Target: an in-plane stress of −2.86 GPa for Li6MgF8 (Fm-3m), within 0.30 GPa. To get there, the biaxial strain in the (110) plane is changed and each run is calculated in UPET with PET-MAD-S 1.6. Runs can be done only at -2, -1, +1 and +2 %.

The first setting tried is +2 %, which gives 2.56 GPa. More stretching needs more tensile stress. With the value too high, that points to −1 % as the next setting. Result: −1.42 GPa.

Straight-line estimate: −2.1 %. The run at −2 %, nearest to it, yields −2.94 GPa. This meets the target of −2.86 GPa. Search ends.